Finding the biaxial strain in the (001) plane that gives GeSn (Fmmm) a target volume per atom

Calculations with PBE in CP2K are used to find out at which biaxial strain in the (001) plane the volume per atom of GeSn (Fmmm) equals 25.264 Å³, to within 0.010 Å³. Calculations are possible at 0, +1.5, +3 and +4.5 %. Settings in between these values are not covered.

At 0 %, the first calculation gives 24.722 Å³. The current result is too low. Since stretching a crystal usually gives it more volume, the next setting is chosen on the side that corrects this, which is +1.5 %. It gives 25.165 Å³. The direction was right, and the next run goes further along it, to +3 %. The result there is 25.239 Å³. The last step went the right way but not far enough, so the next run is at +4.5 %, further on. It gives 25.298 Å³. Since +3 % and +4.5 % are neighbours among the available settings and their results bracket 25.264 Å³ without either being within the tolerance, no setting satisfies the search. The best available is +3 %, at 25.239 Å³. Linear interpolation gives about +3.6 % for the target.